The density of states near the Fermi level of films that contain niobium: a search for a set value

We look for a density of states near the Fermi level of 0.428 states/eV per atom, within 0.020 states/eV per atom, among 8 films that contain niobium. Each candidate is calculated separately. The method is PBE, the unnamed program.

Below is the mean nearest-neighbour distance of each candidate, as found in earlier calculations.

```
candidate,crystal structure,film,mean nearest-neighbour distance (Å)
TiNbAl2Ru4(10-10),R-3m,5.0 Å,2.5004
NbPS(001),Immm,18.0 Å,2.4688
NbFe6Ge6(10-11),P6/mmm,11.5 Å,2.4845
NbMnGe2Sn2(100),–,"8 Å, Sn at the surface",2.6779
Nb2AsP(010),Imm2,6.9 Å,2.5146
Ta5Nb10P6N9(10-10),–,"7 Å, P at the surface",2.2651
Ta9Nb2(111),–,"10 Å, Nb at the surface",2.7462
Ta5Nb2N7(11-20),–,"10 Å, Nb at the surface",2.1751
```

The mean nearest-neighbour distance helps us here. In earlier results for films that contain niobium, crystals with a larger mean nearest-neighbour distance mostly also had a higher density of states near the Fermi level.

We start with TiNbAl2Ru4(10-10). The result is 0.793 states/eV per atom. Too high. We need a smaller mean nearest-neighbour distance, so we take Ta5Nb10P6N9(10-10) (2.2651 Å). It gives 0.676 states/eV per atom. The value is above the target. Next comes Ta5Nb2N7(11-20), whose mean nearest-neighbour distance is smaller at 2.1751 Å. The result is 0.446 states/eV per atom. This is the crystal we want. It took three runs to find it.